The question here is at which strain along [100] under uniaxial stress the maximum atomic spin moment of BaSrRu2O6 (Amm2) reaches 0.30 μB, within 0.01 μB. We answer it with PBE calculations in VASP 6.6.1. Runs can only be done at the following settings: 0, +0.5, +1 and +1.5 %.

Starting at +1 %, we get 0.27 μB. The value is too low, but one run does not show the direction. We try +1.5 % next and get 0.20 μB. The last step went the wrong way, so the next run is on the other side, at 0 %. It gives 0.32 μB. With 0 % and +1 % on either side of the target, +0.5 % is the natural next step. It gives 0.30 μB. This falls inside the tolerance, so the search is finished.